Crystals that contain molybdenum: finding a match for a target density

Goal: find, among 13 crystals that contain molybdenum, a crystal with a density of 8.291 g/cm³, within 0.200 g/cm³. We run SevenNet-0 in SevenNet on one candidate at a time. Here's the mean atomic mass of each candidate, which we already know:

```
candidate  structure  mean atomic mass (u)
Zr4MoN5         Immm                  53.1
Cr2Mo4CN5       P3m1                  47.5
Fe2MoB4         Immm                  35.8
MoGe           P2_13                  84.3
CoNiMo2P2      P-62m                  61.9
Mo3Sb7         Im-3m                 114.0
Co3IrMo4        Pmm2                  94.1
MoSi2C3         P3m1                  31.4
NbMo3            P-1                  95.2
NiMo         WC type                  77.3
NbWMo2       Heusler                 117.2
TiMoC          I-4m2                  51.9
Zr3MoN4        P-6m2                  53.2
```

Earlier results for crystals that contain molybdenum show that those with a higher mean atomic mass mostly have a higher density. We can use that to guide the choice. We begin with TiMoC and get a density of 6.745 g/cm³. Since the result is below the target, we pick NiMo with its higher mean atomic mass of 77.3 u. That gives 9.588 g/cm³. Fitting a straight line through the last two results, we'd want a mean atomic mass of roughly 65.7 u. CoNiMo2P2 comes closest among the rest at 61.9 u. It gives 8.404 g/cm³. This one meets the target of 8.291 g/cm³ within the tolerance, which makes it the crystal we were after.